Calculations with GPAW 26.7.0 at the PBEsol level were used to find the thickness of a film with (0001) faces for which the work function of Li2AuP (P6_3/mmc) lies within 0.020 eV of 1.781 eV. Only a fixed set of settings could be run, namely 3.9, 7.7, 11.6 and 15.5 Å.

The first run, at 15.5 Å, gave 1.895 eV. At the extreme setting used first, the result came out too high. This left settings on one side only, and the following run, at 11.6 Å, gave 1.853 eV. The direction was correct, the distance not. At 7.7 Å, further along, the result was 1.769 eV. This falls within the tolerance, and the search was complete.